The question for SiGe (P6_3mc) is which shear strain between [11-20] and [1-100] gives a mean nearest-neighbour distance of 2.3858 Å within 0.0006 Å. Runs with Tersoff in LAMMPS settle it. We can run the calculation at 0, +1.5, +3 and +4.5 %, but not at any other setting.

We start at 0 % and obtain 2.3926 Å.

Run one was made at the edge of the available settings. Its value was too high, which leaves settings on one side only. Setting +1.5 % comes next and gives 2.3901 Å.

From the last two runs, a linear estimate gives +4.1 %. At +4.5 %, the closest available setting, the result is 2.3842 Å.

The straight line through the last two results meets the target at roughly +3.7 %. Running at the nearest setting, +3 %, gives 2.3870 Å.

No setting meets the tolerance. The target of 2.3858 Å lies between the results for +3 % and +4.5 %, which are neighbouring settings, but neither is close enough. The nearer one is +3 %, with 2.3870 Å. A straight line between the two results reaches the target at about +3.6 %.

The runs from this report are summarised below in the order they were made.

| strain (%) | mean nearest-neighbour distance (Å) |
|---|---|
| 0 | 2.3926 |
| 1.5 | 2.3901 |
| 4.5 | 2.3842 |
| 3 | 2.3870 |